Search over biaxial strain in the (001) plane for a target mean nearest-neighbour distance in Zr3Hf2O10 (I4/mmm)

Using PBE in VASP, the biaxial strain in the (001) plane is varied until the mean nearest-neighbour distance of Zr3Hf2O10 (I4/mmm) lies within 0.0020 Å of 2.2305 Å. The available settings were limited to 0, +1, +2 and +3 %.

With the setting at 0 %, the first result is 2.2048 Å. It is known that stretching a crystal usually moves its atoms apart. With the current value too low, this points to +1 %, and the result there is 2.2172 Å.

Linear estimation from the last two runs gives about +2.1 %. At +2 %, the closest setting available, the result is 2.2298 Å. With 2.2298 Å at +2 %, the target is met after three runs.

In the table below, the runs described so far are listed in the order in which they were carried out.

| strain (%) | mean nearest-neighbour distance (Å) |
|---|---|
| 0 | 2.2048 |
| 1 | 2.2172 |
| 2 | 2.2298 |